In this example we search for a value of the pressure. At that value, the lattice parameter c of Cd3Te2Se (P-3m1) should be 10.2525 Å, give or take 0.0100 Å. We use PET-MAD-S 1.6 in UPET for every run. Only the following settings can be chosen for a run: 0, 1.5, 3 and 4.5 GPa.

At 0 GPa, the first calculation yields 10.3430 Å. The current value is too high. Here the physics helps, since pressure usually shortens the lattice parameters. The next setting is therefore 3 GPa. It gives 10.1752 Å.

Draw a straight line through the last two runs. It reaches the target at about 1.6 GPa. The nearest available setting is 1.5 GPa, which gives 10.2536 Å. The result is close enough to the target of 10.2525 Å. We can stop the search now.